### Finding the pressure that gives Zr3HfN4 (P-3m1) the wanted lattice parameter a

We seek the pressure at which Zr3HfN4 (P-3m1) attains a lattice parameter a of 3.1507 Å to within 0.0030 Å, determining it through MACE-MPA-0 calculations in MACE. Because runs can be performed only at 0, 4, 8 and 12 GPa, the discussion that follows is confined to these settings.

The search begins at 8 GPa, where the result is 3.1580 Å.

The result so far was too high, and since pressure usually shortens the lattice parameters, the next run used 12 GPa, which gave 3.1420 Å.

The search thus closed without success. Between the adjacent settings 8 GPa and 12 GPa the result passes through the target of 3.1507 Å, yet neither of them lies within the tolerance. The nearer is 8 GPa, which gives 3.1580 Å, and linear interpolation between the two results points to a setting of about 9.8 GPa.